Among 10 crystals that contain carbon, one with a Young's modulus of 128.7 GPa, to within 10.0 GPa, is sought. Each candidate is calculated in turn with PET-MAD-S 1.6 in UPET. The table lists the volume per atom of each candidate from earlier calculations.

```
candidate,structure,volume per atom (Å³)
Nb3Al3C5,P6_3/mmc,11.32
RbC8,P6/mmm,13.36
HfTaC2,P-4m2,14.85
TaNbCN,P-6m2,11.23
Si6GeSnC8,Cm,11.25
Si3Ge3PbC,Cm,19.88
NbW4MoC6,P-6m2,10.69
AlRuWC,P-6m2,12.21
Ta2CS,P6_3/mmc,13.66
ZrHf3Si4C8,Cm,12.70
```

Among crystals that contain carbon, a larger volume per atom has mostly gone with a lower Young's modulus in earlier results. The search uses this to pick the next candidate.

TaNbCN comes first and gives a Young's modulus of 348.5 GPa. Too high, so the search moves to a larger volume per atom. HfTaC2, with 14.85 Å³, gives 213.6 GPa. This is too high, so a crystal with a larger volume per atom is next: Si3Ge3PbC, at 19.88 Å³. It gives 129.1 GPa. This crystal meets the target of 128.7 GPa, so the search stops here.